Looking for the biaxial strain in its plane that gives ZrTiTe4 (single layer) the wanted film height

We want the film height of ZrTiTe4 (single layer) at 3.51 Å, within 0.01 Å, and need the biaxial strain in its plane that gets us there. Method: PBEsol, program: the unnamed code. The available settings are limited to -1.2, 0, +1.2 and +2.4 %, and the answer must be sought among these.

Run 1 at -1.2 % gives 3.66 Å. Since the first run already used an extreme setting and its value was too high, the search can only move one way. +1.2 % is next and gives 3.56 Å. Drawing a straight line through the last two points puts the target near +2.4 %. So next is +2.4 %: 3.51 Å. That matches 3.51 Å within the tolerance. Search finished.

Here are all the runs from above, in the order they were made:

| strain (%) | height (Å) |
|---|---|
| -1.2 | 3.66 |
| 1.2 | 3.56 |
| 2.4 | 3.51 |